Target: an elastic constant C13 of 101.3 GPa, within 3.0 GPa. The candidates are 13 crystals that contain aluminium. We run SevenNet-l3i5+D3(BJ) calculations in SevenNet, one crystal after another.

The table below shows the formation energy for each candidate. These values come from earlier calculations.

<table>
<tr><th>candidate</th><th>formation energy (eV/atom)</th></tr>
<tr><td>ScAlO3 (R3c)</td><td>-3.327</td></tr>
<tr><td>AlCuNCl (P3m1)</td><td>-0.812</td></tr>
<tr><td>Sc5Al3N8 (R-3m)</td><td>-1.778</td></tr>
<tr><td>AlInO3 (R32)</td><td>-2.286</td></tr>
<tr><td>La2ScAlO6 (R-3)</td><td>-3.508</td></tr>
<tr><td>Zn3AlGaO6 (R3m)</td><td>-1.904</td></tr>
<tr><td>Zn2Al2Se5 (P-3m1)</td><td>-0.657</td></tr>
<tr><td>Al3In2P5 (R3m)</td><td>-0.399</td></tr>
<tr><td>YAlN2 (P-6m2)</td><td>-1.139</td></tr>
<tr><td>Al5GaN6 (R3)</td><td>-1.389</td></tr>
<tr><td>AlNO4 (P3_221)</td><td>-1.054</td></tr>
<tr><td>YSc2AlO6 (R32)</td><td>-3.264</td></tr>
<tr><td>ScAlB2N4 (P-42m)</td><td>-0.933</td></tr>
</table>

Earlier results for crystals that contain aluminium show a trend. Those with a higher formation energy mostly have a lower elastic constant C13. We use this to guide the choice.

The search begins with Al3In2P5, which gives 39.7 GPa. Since the value is too low, we look for a lower formation energy. Zn3AlGaO6 has -1.904 eV/atom. It gives 109.0 GPa. From a linear estimate, the target sits at a formation energy of about -1.737 eV/atom. Sc5Al3N8 (-1.778 eV/atom) is the closest candidate left. We get 101.5 GPa. This crystal matches the target within the tolerance. The search is done.